## Locating the strain along [1-100] under uniaxial stress at which LiNbO3 (R3c) reaches a target minimum direct gap

The question is which strain along [1-100] under uniaxial stress brings the minimum direct gap of LiNbO3 (R3c) to 3.44 eV, within 0.01 eV. Calculations with AM05 in VASP 6.6.1 answer it. Structures: relaxed with r2SCAN prior to these calculations. The available settings are limited to -3, -2, -1 and 0 %.

Run 1 at -1 % yields 3.50 eV. Too high. With one run the direction is unknown, so a second run is made at 0 %: 3.55 eV. The last two runs, joined by a straight line, put the target near -2.2 %. The run at -2 %, the closest setting available, gives 3.46 eV. Not far enough yet. Continuing in the same direction to -3 %: 3.44 eV. This meets the target of 3.44 eV within tolerance, so no further runs are needed.